Goal: a mean nearest-neighbour distance of 2.074 Å for Zr3HfO8 (P-4m2), within 0.002 Å, by adjusting the biaxial strain in the (001) plane. All runs use PET-OMat-S in UPET 0.3.1. In this workflow I am limited to the settings -1.5, 0, +1.5 and +3 %.

My first run is at -1.5 % and gives 2.058 Å.

At this point the result was too low. It is known that stretching a crystal usually moves its atoms apart, so the next run used +1.5 % and gave 2.088 Å.

A straight line through the last two runs reaches the target at about +0.1 %. The nearest available setting is 0 %, which gives 2.074 Å.

That is within the tolerance, so the search stops here.

For reference, here are all the runs from this workflow in the order in which they were carried out.

```
strain (%)	mean nearest-neighbour distance (Å)
-1.5	2.058
1.5	2.088
0	2.074
```